## Choice of strain along [100] under uniaxial stress for a set mean nearest-neighbour distance of LaF3 (Pnma)

This entry seeks the strain along [100] under uniaxial stress at which LaF3 (Pnma) has a mean nearest-neighbour distance of 2.4674 Å. A deviation of 0.0004 Å is accepted. The runs use PBE in the unnamed plane-wave code. Each run must use one of the settings -1, -0.5, 0, +0.5 and +1 %.

The first run, at +0.5 %, gives 2.4630 Å. This falls short of the target. A second setting is tried to see the trend. At 0 % the result is 2.4651 Å. A straight line through the two latest points reaches the target at roughly -0.55 %. The setting -0.5 % comes closest. The run there gives 2.4672 Å. The tolerance is met. The search is complete after three runs.